## Finding the share of In replaced by Al at which GaInN2 (R-3m) has the required lattice parameter b

At which share of In replaced by Al does the lattice parameter b of GaInN2 (R-3m) reach 2.951 Å, within 0.010 Å? This is answered with PBE calculations in the unnamed code. Calculations can be carried out only at the following settings: 0, 33.3, 66.7 and 100 %.

At 0 %, the first run gives 3.179 Å. With the first run at the end of the available range and its result too high, all remaining candidates lie on one side. 33.3 % is tried next and gives 3.135 Å. This moved toward the target without reaching it, so 100 % is tried next and gives 2.950 Å. This is within the tolerance of the target, and the search ends.